**Which of the crystals of space group P6/mmm has the wanted elastic constant C12**

One candidate at a time, SevenNet-0 calculations in SevenNet 0.13.0 give the elastic constant C12 of 9 crystals of space group P6/mmm, until one reaches 162.0 GPa within 4.0 GPa.

Earlier calculations give the mean nearest-neighbour distance of each candidate:

| candidate | mean nearest-neighbour distance (Å) |
|---|---|
| ThNi2H2 | 1.913 |
| TaB2 | 2.011 |
| ThCu2H2 | 2.105 |
| ScTi6Sn6 | 2.899 |
| SrGdCu10 | 2.587 |
| YPt6B2 | 2.267 |
| SrLaCu10 | 2.609 |
| AlB2 | 1.955 |
| Mn3ZnGe2 | 2.478 |

Previous work on crystals of space group P6/mmm shows that their mean nearest-neighbour distances and elastic constants C12 mostly move in opposite directions, which guides the selection.

For ThCu2H2, calculated first, the result is 98.2 GPa. The result is below the target. We turn to ThNi2H2, whose mean nearest-neighbour distance is smaller at 1.913 Å, and obtain 163.5 GPa. Its value matches the target of 162.0 GPa within the tolerance, so this is the crystal the search looked for.